## Search over biaxial strain in the (001) plane for a target mean nearest-neighbour distance in YAs (rock salt)

Using PBE in CP2K 2026.2, we searched for the biaxial strain in the (001) plane that brings the mean nearest-neighbour distance of YAs (rock salt) to 2.827 Å, with a tolerance of 0.007 Å. The calculations could only be carried out at -4.5, -3, -1.5 and 0 %, so the answer has to be read from these settings.

The first run, at 0 %, gave 2.914 Å. Since stretching a crystal usually moves its atoms apart, and the value found so far was too high, the search shifted to −3 %, where the result was 2.827 Å. This lies within the tolerance, so the search ended here after two runs.